Finding the biaxial strain in the (001) plane that gives Sc2Si2O7 (C2/m) a set mean nearest-neighbour distance

Using SevenNet-l3i5 in SevenNet, we searched for the biaxial strain in the (001) plane giving a mean nearest-neighbour distance of 1.7130 Å for Sc2Si2O7 (C2/m), to within 0.0005 Å. The available runs covered -3, -2, -1 and 0 % and no other settings.

A first run at -2 % gave 1.7167 Å.

The value was too high. Since stretching a crystal usually moves its atoms apart, the next run used -3 %, which gave 1.7131 Å. It was within the tolerance, so the search stopped there.